# A target formation energy among crystals of space group Ama2

Among 11 crystals of space group Ama2, we looked for one with a formation energy of 0.094 eV/atom, allowing 0.020 eV/atom, and evaluated the candidates one by one with PBEsol in VASP.

The mean atomic mass, already known for every candidate, is listed below.

| candidate | mean atomic mass (u) |
|---|---|
| ZnIn2Se4 | 87.27 |
| Cr2PtW | 120.73 |
| Cu2HgGeTe4 | 113.84 |
| CdCu2SnTe4 | 108.58 |
| W3Mo | 161.87 |
| ZnAg2SnS4 | 66.01 |
| In2AsP | 83.88 |
| GaCd2AgO4 | 58.30 |
| Al2CuAgTe4 | 91.97 |
| LiTaAlP3 | 51.30 |
| CaCu2GeTe4 | 93.77 |

The choice is guided by earlier results for crystals of space group Ama2, in which a higher mean atomic mass mostly came with a higher formation energy. Starting with GaCd2AgO4, we obtain -1.081 eV/atom. The value is below the target, and the next candidate therefore has a higher mean atomic mass. For W3Mo, with 161.87 u, the result is 0.090 eV/atom. The target, 0.094 eV/atom, is thus matched within the tolerance, and the search ends with this crystal after two runs.